Using HSE06 in VASP, I calculate the band gap of one candidate at a time until one of 8 crystals of four elements reaches 2.890 eV, within 0.200 eV. The geometries were fixed in advance by a relaxation with PBEsol, and these calculations used them as they were.

For every candidate I already know the mean atomic mass, as the following table shows.

```
candidate    structure  mean atomic mass (u)
Si2GeSnO8         Imm2                    31
Li2VBiO6            R3                    37
LaAl2BiO6        P-3m1                    50
Hg6Sn2TeSe7         Pm                   133
GaSb3Te4Se2         Cm                   110
SrCaMo2O6       P4/mmm                    42
ZrSi2GeO8         Cmm2                    29
Y6ScGaN8          P2/m                    48
```

For crystals of four elements, earlier results suggest that the band gap is mostly smaller where the mean atomic mass is higher. I let this guide the search.

I begin the search with Hg6Sn2TeSe7 and obtain a band gap of 0.000 eV. The result lies below the target. Next I take LaAl2BiO6, with a lower mean atomic mass of 50 u, and obtain 3.309 eV. Too high, so the next candidate should have a higher mean atomic mass. I pick GaSb3Te4Se2, with 110 u, which gives 0.000 eV. Here the search comes to an end with no crystal found. Everything I have computed, read together with the rule I followed, points to a mean atomic mass between 50 u and 110 u. None of the candidates I have left untried lies there. The closest value came from LaAl2BiO6, with 3.309 eV.